For ZnO (rock salt), we look for the biaxial strain in the (110) plane at which the density equals 6.767 g/cm³ within a tolerance of 0.010 g/cm³. The answer is found by running PBE calculations in VASP 6.6.1 at several settings. Runs can be carried out at -3, -2, -1 and 0 % and at no other settings.

A first calculation at 0 % returns 6.620 g/cm³. The result up to here was too low. Given that stretching a crystal usually lowers its density, the appropriate next setting was −2 %, and it gave 6.761 g/cm³. This is within the tolerance of the target, so the search ended here after two runs.